The question here is at which thickness of a film with (001) faces the density of states near the Fermi level of PdSi (Pnma) reaches 0.43 states/eV per atom, within 0.01 states/eV per atom. We'll answer it with PBE calculations in VASP. We can only run it at 6.2, 9.3, 12.3 and 15.4 Å, so those are the settings to pick from.

Starting at 15.4 Å, we get 0.38 states/eV per atom. Too low on the first try, and that was at the end of the range, so there is nothing further in that direction. We go to 12.3 Å, which comes out at 0.43 states/eV per atom. This result meets the target within the tolerance, and with two runs made, we're finished.